A wanted mean nearest-neighbour distance among crystals that contain indium: work so far

The task is to find, among 15 crystals that contain indium, a crystal whose mean nearest-neighbour distance is 2.80 Å to within 0.03 Å. Each candidate is calculated separately using UPET with PET-MAD-S 1.6.

Here is the mean atomic mass of every candidate, known in advance.

| candidate | structure | mean atomic mass (u) |
|---|---|---|
| InAlSb2 | R3m | 96 |
| GaIn2As3 | I-4m2 | 87 |
| In3Sb2As | I-4m2 | 110 |
| GaInO2 | P6_3/mmc | 54 |
| YScAlInN4 | Pmm2 | 41 |
| AlGa2In2As5 | Imm2 | 77 |
| Al2In2SbAs3 | Pmm2 | 79 |
| MgIn2S4 | spinel | 55 |
| InAlSb2 | Ima2 | 96 |
| InPt6Bi | P4/mmm | 187 |
| GaIn4Sb5 | Imm2 | 114 |
| Al2In2As3P | R3m | 67 |
| InSbS2 | P-6m2 | 75 |
| ScIn3 | Cu3Au type | 97 |
| Sc3In2N5 | I4/mmm | 43 |

For crystals that contain indium, the mean nearest-neighbour distance is mostly larger where the mean atomic mass is higher, according to earlier results. This guided my choice.

The first calculation, for AlGa2In2As5, gives 2.50 Å. The value is below the target. I therefore chose GaIn4Sb5, with its higher mean atomic mass of 114 u, and got 2.76 Å. The value is too low. So the next pick is InPt6Bi, whose mean atomic mass is higher, at 187 u. It gives 2.85 Å. At this stage I have no further candidate to try. According to my results and the rule behind the search, the mean atomic mass of the wanted crystal should be between 114 u and 187 u, and none of the untried crystals lies there. The closest I reached was 2.76 Å, for GaIn4Sb5.